This entry records a search among 10 crystals that contain gallium for one with an effective electron mass of 0.367 mₑ, to within 0.010 mₑ. Candidates are calculated one after another using r2SCAN+rVV10 in the unnamed plane-wave code. The candidates and their band gap, as obtained in earlier calculations, are as follows.

```
candidate	band gap (eV)
LaAl2GaO6 (R3)	4.753
ScAlGa2O6 (P1)	3.832
Sc6GaN7 (C2/m)	0.638
LaGaBi2O6 (R3)	2.906
Ga2B2AsN3 (Pmm2)	1.248
Al2GaSbAs2 (P3m1)	0.313
Al3GaInAs5 (R3m)	0.958
GaInSeS (P-6m2)	1.145
LaGaIn2O6 (R3)	2.617
GaAg2BS4 (I-4)	2.135
```

In earlier work on crystals that contain gallium, crystals with a larger band gap have mostly shown a larger effective electron mass. The next candidate is chosen with this in mind.

The search began with Al3GaInAs5. Its effective electron mass came out as 0.101 mₑ. As the value is too low, the search moved to a larger band gap, choosing Ga2B2AsN3 (1.248 eV). The calculation gave 0.363 mₑ. The result matches the target of 0.367 mₑ, so this is the crystal that was looked for. The search took two runs.